We search 10 crystals that contain lead for a maximum zone-centre phonon frequency without LO shift of 653.97 cm⁻¹, allowing 30.00 cm⁻¹ either way. One candidate at a time, the maximum zone-centre phonon frequency without LO shift is calculated with PBEsol in GPAW 26.7.0. Earlier calculations provide the mean nearest-neighbour distance of every candidate, as listed here.

| candidate | structure | mean nearest-neighbour distance (Å) |
|---|---|---|
| BaPbO3 | cubic perovskite | 2.3171 |
| CdPb2Te2Se | P3m1 | 2.8771 |
| Sn2PbC3 | P3m1 | 2.1870 |
| BaPbH6 | R-3m | 2.0397 |
| Cd2PbSeS2 | P3m1 | 2.6011 |
| Zr2HfPb3O9 | P3m1 | 2.1030 |
| CaPbO2 | P-6m2 | 2.4503 |
| In2Pb | antifluorite | 3.1291 |
| Cd2PbSe3 | I-4m2 | 2.6887 |
| MgPbSeS | R3m | 2.7588 |

When choosing among crystals that contain lead, it helps that a larger mean nearest-neighbour distance has mostly gone with a lower maximum zone-centre phonon frequency without LO shift in earlier results for such crystals. We let this guide the search.

Starting with In2Pb, we find a maximum zone-centre phonon frequency without LO shift of 90.20 cm⁻¹.

The value lies below the target, so we turn to Cd2PbSeS2, whose mean nearest-neighbour distance of 2.6011 Å is smaller. It comes out at 257.58 cm⁻¹.

We are too low, which points to a crystal with a smaller mean nearest-neighbour distance. With 2.1870 Å, Sn2PbC3 fits, and it gives 635.88 cm⁻¹.

So this crystal is the one we were searching for, and we can stop here.